We look for the pressure that gives MoSi2 (I4/mmm) an elastic constant C33 of 504 GPa, within 2 GPa, using PET-OMAD-S calculations in UPET. Keep in mind that calculations are possible at 0, 1.5, 3, 4.5 and 6 GPa only.

We start at 0 GPa and obtain 473 GPa. Since the starting setting was an extreme one and its result came out too low, the search can only move in one direction. Trying 3 GPa gives 497 GPa.

Next, a linear estimate from the last two runs gives about 3.9 GPa, so the run is made at 4.5 GPa. It gives 508 GPa. The search ends without a match. The settings 3 GPa and 4.5 GPa are next to each other among those available, and 504 GPa falls between their results, but neither result is within the tolerance. The nearest is 4.5 GPa at 508 GPa, and a linear interpolation puts the target at roughly 4.0 GPa.